I want the biaxial strain in the (001) plane that brings the density of RbMnF3 (cubic perovskite) to 4.508 g/cm³, within 0.010 g/cm³, and I find it through PBEsol calculations in Quantum ESPRESSO 7.5. The available settings are -2, -1, 0, +1 and +2 %. I cannot run the calculation at any other value.

The run at 0 % comes first and gives 4.404 g/cm³. At this point the result was too low. It is known that stretching a crystal usually lowers its density, so the next run used -1 % and gave 4.458 g/cm³. A straight line through the last two runs reaches the target at about -1.9 %. The nearest available setting is -2 %, which gives 4.513 g/cm³. That is within the tolerance, so the search stops here.